The question addressed here is which of 12 germanium-doped crystals has a substitution energy of -0.363 eV, within 0.090 eV. The substitution energy is calculated for one candidate at a time with PBEsol in GPAW 26.7.0. Previous calculations have established the change in volume per atom of each candidate, and these values are summarized in the table.

| candidate | crystal structure | defect | change in volume (%) |
|---|---|---|---|
| TaNbAl6 | C2/m | Ge-doped, cell of 24 atoms | -0.21 |
| AlInP2 | R3m | Ge-doped, cell of 28 atoms | 0.89 |
| In2CuS4 | spinel | Ge-doped, cell of 28 atoms | -1.53 |
| YScAl4N6 | Cm | Ge-doped, cell of 36 atoms | 4.04 |
| TiNb3Al2C2 | P3m1 | Ge-doped, cell of 32 atoms | -0.43 |
| Ta6SnPb | Pm-3 | Ge-doped, cell of 32 atoms | -1.20 |
| Al | P6_3/mmc | Ge-doped, +2% biaxial strain in the (0001) plane, cell of 36 atoms | 0.24 |
| Y5Si3 | P6_3/mcm | Ge-doped, cell of 32 atoms | 0.17 |
| AlGa3In2As6 | Pm | Ge-doped, cell of 24 atoms | 1.19 |
| Co2NiSi6 | P-3m1 | Ge-doped, cell of 36 atoms | 0.60 |
| Al4Sb3P | Pmm2 | Ge-doped, +2% biaxial strain in the (001) plane, cell of 32 atoms | 0.35 |
| NbSi2 | I4/mmm | Ge-doped, cell of 27 atoms | 0.56 |

Prior results for germanium-doped crystals suggest that the substitution energy is mostly higher where the change in volume per atom is larger, and the search makes use of this relation.

1. For Ge-doped NbSi2, the first candidate, the substitution energy is found to be 0.346 eV.
2. This result is too high, so a crystal with a smaller change in volume per atom is taken next: Ge-doped Y5Si3, whose change in volume per atom is 0.17 %. It gives -0.299 eV.

Accordingly, this is the crystal sought, and no further candidates need to be examined.